Find which of 10 crystals of space group Pmm2 that contain phosphorus has an effective electron mass within 0.010 mₑ of 0.103 mₑ. Each candidate is calculated in turn, using PBEsol in Quantum ESPRESSO 7.5.

The candidates and their band gaps, as found in earlier calculations, are given in the table.

<table>
<tr><th>candidate</th><th>band gap (eV)</th></tr>
<tr><td>Al6Sb5P</td><td>0.58</td></tr>
<tr><td>Al3Ga3As2P4</td><td>1.22</td></tr>
<tr><td>MgZnPI</td><td>1.44</td></tr>
<tr><td>Ga3InAs2P2</td><td>0.57</td></tr>
<tr><td>AlInAsP</td><td>1.00</td></tr>
<tr><td>B3AsP2</td><td>1.00</td></tr>
<tr><td>Ga4As3P</td><td>0.72</td></tr>
<tr><td>Al2Ga4AsP5</td><td>1.32</td></tr>
<tr><td>Al4As3P</td><td>1.19</td></tr>
<tr><td>Al2In4AsP5</td><td>1.04</td></tr>
</table>

For crystals of space group Pmm2 that contain phosphorus, earlier results show the effective electron mass is mostly larger where the band gap is larger. That points the way. We begin with Ga3InAs2P2, which gives 0.048 mₑ. Below target, so the next candidate has a larger band gap. This is Ga4As3P, at 0.72 eV, giving 0.045 mₑ. For Ga4As3P the value moved the wrong way, so the band gap is clearly not the only factor. The search carries on. Since the value falls short of the target, we choose a larger band gap: AlInAsP (1.00 eV), which gives 0.101 mₑ. The result agrees with the target of 0.103 mₑ within the tolerance, so this is the crystal sought.